Question: at which pressure does the minimum direct gap of Al2B3P2N3 (Cm) reach 2.040 eV, within 0.010 eV? We answer this with HSE03 calculations in the unnamed code. The crystal structures were relaxed beforehand with r2SCAN. Runs can be done at 0, 5, 10, 15 and 20 GPa and nowhere else. Any answer has to come from one of these settings.

We start at 0 GPa. The result is 2.193 eV. Run one sat at the edge of the available settings. The value it gave was too high. So the search can only move one way from here. Next up is 5 GPa, which gives 2.140 eV. The last two runs suggest, by a straight line, a setting of about 14.4 GPa. The closest we can use is 15 GPa. It gives 2.043 eV. This value is close enough to the target of 2.040 eV. The search took three runs.

Below is a record of each run. The first row is the first run made.

| pressure (GPa) | minimum direct gap (eV) |
|---|---|
| 0 | 2.193 |
| 5 | 2.140 |
| 15 | 2.043 |